Aim: the pressure that brings the mean nearest-neighbour distance of Mn3Sn (P6_3/mmc) to 2.477 Å, within 0.001 Å. Method: PBEsol in VASP 6.6.1. The protocol allows runs at 0, 2, 4 and 6 GPa and at no other settings.

I start at 0 GPa. The result is 2.494 Å. So far the value is too high. It is known that pressure usually brings the atoms closer together. I therefore choose 2 GPa as the next setting and obtain 2.489 Å. I estimate the target at about 6.8 GPa with a straight line through the previous two runs. Running at 6 GPa, the nearest setting, I obtain 2.477 Å. That meets the target of 2.477 Å within the tolerance, and the search ends after three runs.